Finding the share of Ge replaced by Si at which GeC (P-6m2) reaches a target density

To find the share of Ge replaced by Si that gives GeC (P-6m2) a density of 5.7 g/cm³ (within 0.1 g/cm³), I ran a series of PBEsol calculations in Quantum ESPRESSO 7.5. The set of settings is fixed at 0, 16.7, 50, 83.3 and 100 %, and runs outside that set are not possible.

I started at 50 %, which gives 4.5 g/cm³.
Since the result is too low and a single run cannot tell the direction, I checked 0 % as well. The result there is 5.8 g/cm³.
That falls within the tolerance around the target, which ends the search.
For reference, interpolation between the runs puts exactly 5.7 g/cm³ at about 3.8 %.